**Screening crystals that contain tungsten for a chosen mean nearest-neighbour distance**

Which of 11 crystals that contain tungsten has a mean nearest-neighbour distance of 2.715 Å, within 0.030 Å? The mean nearest-neighbour distance is calculated with PET-OMAD-S in UPET, one candidate at a time. Each candidate comes with a known mean atomic mass, listed below.

```
candidate  structure  mean atomic mass (u)
TaWC2            P-6                    97
Ta2WCN2           Pm                    98
TaWMoP3         P3m1                    92
NbWCN           P3m1                    76
ZrWO5           I4mm                    51
W3Mo5             C2                   129
Na2WO4        spinel                    42
WMoO6           P4cc                    47
Ta4WMoC6        P3m1                    90
NbV2WGe8        Pmmm                    80
NbW3O8          P2/m                    64
```

The choice is guided by earlier results for crystals that contain tungsten: where the mean atomic mass is higher, the mean nearest-neighbour distance is mostly larger as well.

The search starts with NbW3O8: 1.973 Å. Too low. Moving to a higher mean atomic mass, the next candidate is W3Mo5 (129 u), which yields 2.713 Å. The search therefore ends here with the crystal sought.